Our task is to find the biaxial strain in the (100) plane for which the strain normal to the plane of SiS2 (Ibam) comes to 1.633 %, allowing a deviation of 0.200 %. The calculations are done with LDA in CP2K. Keep in mind that the search is limited to the settings -2.4, -1.2, +1.2 and +2.4 %, because runs can only be carried out at these.

We begin at -1.2 % and obtain 0.756 %.

The result so far is too low. Since a crystal that is stretched in a plane usually gets thinner across it, the next setting should lie on the side that corrects this, so we ran -2.4 %, which gave 1.684 %. The value is within the tolerance, which completes the search after two runs.